Which of 13 crystals that contain aluminium has a band gap of 0.739 eV, within 0.090 eV? The band gap is calculated with r2SCAN in VASP 6.6.1, one candidate at a time. For each candidate, the mean nearest-neighbour distance is already available from previous calculations.

| candidate | mean nearest-neighbour distance (Å) |
|---|---|
| Al4Sb2AsP (P3m1) | 2.504 |
| AlGa3Sb3P (Pmm2) | 2.563 |
| TaNbAl6 (C2/m) | 2.708 |
| Al2BP3 (Imm2) | 2.122 |
| La2LuAlO6 (P4/mmm) | 2.102 |
| Al2GaInP4 (Pm) | 2.382 |
| YSc2AlSi4O14 (C2) | 1.704 |
| Al6Cu5Ir (Pmmm) | 2.553 |
| AlCuRuW (Pmmm) | 2.619 |
| Al8Cu3Ag (C222) | 2.531 |
| HfAlPd (half-Heusler) | 2.673 |
| InAlN2 (P-6m2) | 2.054 |
| Al2GaInS6 (R3) | 2.405 |

Among crystals that contain aluminium, a larger mean nearest-neighbour distance has mostly gone with a smaller band gap in earlier results. The choice of candidates follows this.

The search starts with TaNbAl6, which gives 0.000 eV. This is too low, so a crystal with a smaller mean nearest-neighbour distance is next: Al6Cu5Ir, with 2.553 Å. It gives 0.000 eV. The result falls short of the target. The next candidate should have a smaller mean nearest-neighbour distance, and Al2GaInP4, at 2.382 Å, is chosen. It yields 1.844 eV. A linear estimate places the target at a mean nearest-neighbour distance of about 2.484 Å. Among those not yet calculated, Al4Sb2AsP comes closest with 2.504 Å. It yields 0.740 eV. The search is complete. This crystal is the one that was looked for.